## Control of the in-plane stress of AlGaIn2As4 (Pm) by the biaxial strain in the (100) plane

Using SevenNet-l3i5 in SevenNet 0.13.0, we determine the biaxial strain in the (100) plane at which AlGaIn2As4 (Pm) attains an in-plane stress of 1.610 GPa, to within 0.300 GPa. We compute this quantity only at -3, -1.5, +1.5 and +3 %.

The search begins at -1.5 %, which yields -1.595 GPa.

With the current value too low, we turn to +1.5 %, because more stretching needs more tensile stress. This run yields 1.427 GPa.

The result meets the tolerance, and no further runs are needed.